At which biaxial strain in the (001) plane does the band gap of CaF2 (fluorite) reach 6.839 eV within 0.020 eV? Determined by calculations with rev-vdW-DF2 in CP2K 2026.2. Runs are possible only at -2.4, -1.2, 0, +1.2 and +2.4 %.

The first run, at 0 %, gives 7.029 eV. The value is too high, and the direction is not yet known. A second run at +1.2 % gives 6.852 eV. The search is complete after two runs, as this result lies within tolerance.